For ZrS2 (CdI2 type), the question is which biaxial strain in the (0001) plane gives a band gap of 0.390 eV within 0.007 eV. It is answered with LDA calculations, run in Elk. The crystal structures had been relaxed with PBE+D3(BJ) before these calculations. Runs are possible at -2.25, -1.5, -0.75 and 0 %, and not at any setting in between.

A first run is made at 0 %. It gives 0.531 eV. The first run used a setting at one end of the available range, and its result was too high. Only settings on one side of it remain, so the next run uses -1.5 %, which gives 0.438 eV. The last two results, joined by a straight line, reach the target at about -2.27 %. A run at -2.25 %, the nearest setting, gives 0.387 eV. The target, 0.390 eV, is reached within the tolerance, so the search ends.